At which number of layers does the ionisation energy of MoS2 (P6_3/mmc) come to 5.92 eV, within 0.03 eV? This was determined from PBE+D2 calculations performed in Quantum ESPRESSO. The structures were not relaxed in this step but had already been optimised with PBE+D3(BJ). Runs are available at 1, 2, 3 and 5 layers and at no other settings.

At 3 layers, the initial run gave a value of 5.32 eV.

The value is too low, and one point alone does not indicate the direction of the trend. A second run at 2 layers gave 5.43 eV.

As the shift was in the right sense but too small, the search continued to 1 layer, where the value was 5.92 eV.

The result is within the tolerance, and no further runs were needed. In total the search took three runs.